Calculations with PET-MAD-S 1.6+D3(BJ) in UPET were run for PaRbF6 (Cmme) to find the pressure giving a lattice parameter b of 9.9961 Å, within 0.0600 Å. Only the settings 0, 2.5, 5 and 7.5 GPa were accessible to the calculations.

A first run was made at 0 GPa. It gave 10.6706 Å. Because pressure usually shortens the lattice parameters, a value that was too high pointed towards 2.5 GPa. The run at 2.5 GPa gave 10.0359 Å. This was within the tolerance, and the search ended there.